Using CP2K with PBE, we search for the strain along [010] under uniaxial stress at which the uniaxial stress of TiW (Cmmm) equals −3.12 GPa within 0.70 GPa. The runs are restricted to -3, -1.5, +1.5 and +3 %, and no other settings can be used.

The first run, at +1.5 %, gives 3.27 GPa.

The current value is too high, and more stretching needs more tensile stress. This points towards −3 %, where the result is −7.28 GPa.

A linear estimate from the last two runs puts the target at about −1.2 %. The nearest setting we can use is −1.5 %, giving −3.53 GPa.

The target of −3.12 GPa is met within the tolerance, and the search ends here.